This example asks at which share of Nb replaced by Zr the lattice parameter c of Ta3Nb3Sn2 (Pmm2) equals 5.368 Å, to within 0.008 Å. We answer it by calculations in UPET with PET-MAD-S 1.6. Calculations are available only at the following settings: 0, 33.3, 66.7 and 100 %.

The search begins at 0 %, where the result is 5.310 Å. Since the first run already sat at one end of the range of settings and its value was too low, the remaining candidates all lie on one side of it. Of these, 33.3 % comes next, and it gives 5.366 Å. This lies close enough to the target, and we stop here.